### Search over share of Al replaced by Ga for a target maximum zone-centre vibration frequency in Al2O3 (R-3)

We want to know the share of Al replaced by Ga at which Al2O3 (R-3) has a maximum zone-centre vibration frequency of 680.3 cm⁻¹, to within 3.0 cm⁻¹. The runs below were done with MACE-MPA-0 in MACE 0.3.16. Keep in mind that runs exist for 0, 25, 50, 75 and 100 % only.

We start at 75 %, which gives 661.5 cm⁻¹. That is too low, and one run alone does not show which way to go, so a second run is made at 100 %. It gives 643.8 cm⁻¹. A straight line through the last two runs reaches the target at about 48 %. The nearest setting available is 50 %, which gives 679.9 cm⁻¹. The result lies within the tolerance, and no further runs are needed.

Here are all the runs from this section, in the order they were made.

| share replaced (%) | max. vibration at Γ (cm⁻¹) |
|---|---|
| 75 | 661.5 |
| 100 | 643.8 |
| 50 | 679.9 |